For BN (single layer), which strain along a shortest lattice vector under uniaxial stress gives a maximum zone-centre phonon frequency without LO shift of 1328.49 cm⁻¹, to within 5.00 cm⁻¹? Calculations with PBE, run in CP2K, will tell us. Calculations can only be run at the following settings: -2.4, -1.2, 0, +1.2 and +2.4 %.

The first run, at 0 %, gives 1340.71 cm⁻¹. This lies above the target, and one point alone does not tell us which way to move. At -2.4 % we obtain 1407.43 cm⁻¹.

That moved the value away from the target. We therefore try the other side, at +1.2 %, and obtain 1325.64 cm⁻¹. That is within the tolerance, so the search finishes after three runs.